Selecting one of the crystals of space group Immm by its Fermi velocity

The task: find, among 11 crystals of space group Immm, one with a Fermi velocity of 2.87 ×10⁵ m/s, to within 0.20 ×10⁵ m/s. Each candidate is calculated separately with PBE in SIESTA. Geometry: relaxed with PBEsol before the calculations shown here. The table below gives the mean atomic mass of all candidates. These values are known beforehand.

| candidate | mean atomic mass (u) |
|---|---|
| Ni2Au | 105 |
| Co2Pd | 75 |
| Ni2Pt | 104 |
| AlCo2Ir | 84 |
| PtRu2 | 132 |
| In3Ni | 101 |
| CoMo3 | 87 |
| VPt2 | 147 |
| W3Mo | 162 |
| WMo3 | 118 |
| NbPt2 | 161 |

Among crystals of space group Immm, earlier results link mean atomic mass and Fermi velocity: those with a higher mean atomic mass mostly have a higher Fermi velocity. This helps us pick.

The search begins with W3Mo, which gives 7.54 ×10⁵ m/s. Too high. We move to a lower mean atomic mass and pick In3Ni, whose mean atomic mass is 101 u. This gives 8.69 ×10⁵ m/s. This is further from the target, not closer. So mean atomic mass does not explain everything. The search continues after In3Ni. Since the result is too high, we choose a crystal with a lower mean atomic mass. This is Co2Pd, at 75 u. Its result is 2.89 ×10⁵ m/s. Done. Co2Pd has 2.89 ×10⁵ m/s, close enough to 2.87 ×10⁵ m/s. In total: three runs.